Runs with PBE in Quantum ESPRESSO were made to find the biaxial strain in the (111) plane at which MgO (rock salt) had a static permittivity of 12.26, within 0.10. The workflow allowed runs at -1.6, -0.8, 0, +0.8 and +1.6 % and at no other settings.

The search began at 0 %, which gave 11.14. Being too low, the first result alone did not indicate which way to move. A second run at −0.8 % gave 10.69. A linear estimate from the last two runs put the target at about +1.99 %, so the next run was made at the nearest available setting, +1.6 %. It gave 12.23. With the result within the tolerance around the target of 12.26, the search was complete after three runs.